Among 15 crystals of space group P-4m2, I look for a band gap of 1.45 eV within 0.10 eV. Each candidate is calculated in turn with HSE06 in PySCF. Before these calculations, I relaxed the crystal structures with a different method, PBEsol.

The mean atomic mass is already known for every candidate and is listed below.

<table>
<tr><th>candidate</th><th>mean atomic mass (u)</th></tr>
<tr><td>In4As3P</td><td>89.4</td></tr>
<tr><td>Ga2AsN</td><td>57.1</td></tr>
<tr><td>Zn2TeS</td><td>72.6</td></tr>
<tr><td>InAlN2</td><td>42.5</td></tr>
<tr><td>In3AuAs2Se2</td><td>106.2</td></tr>
<tr><td>SiSn3</td><td>96.1</td></tr>
<tr><td>Zn2SeS</td><td>60.4</td></tr>
<tr><td>AlInBi2</td><td>139.9</td></tr>
<tr><td>Cd4Se3S</td><td>89.8</td></tr>
<tr><td>ScAlN2</td><td>25.0</td></tr>
<tr><td>Ga4As3P</td><td>66.8</td></tr>
<tr><td>In4SbAsP2</td><td>89.7</td></tr>
<tr><td>GaAlP2</td><td>39.7</td></tr>
<tr><td>Ga3InAs4</td><td>78.0</td></tr>
<tr><td>ZrTiPd2Sn2</td><td>98.2</td></tr>
</table>

Since earlier results for crystals of space group P-4m2 mostly pair a higher mean atomic mass with a smaller band gap, I use the mean atomic mass to pick which candidate to try.

The first candidate is ScAlN2, for which I obtain 3.32 eV. The value lies above the target, so I select Ga3InAs4, with a higher mean atomic mass of 78.0 u. I find 0.77 eV. Drawing a straight line through the two most recent results, I place the target at a mean atomic mass of about 63.9 u. Among those left, Ga4As3P (66.8 u) lies nearest and gives 1.50 eV. This crystal matches the target of 1.45 eV within the tolerance, so it is the one I was looking for. The search took three runs.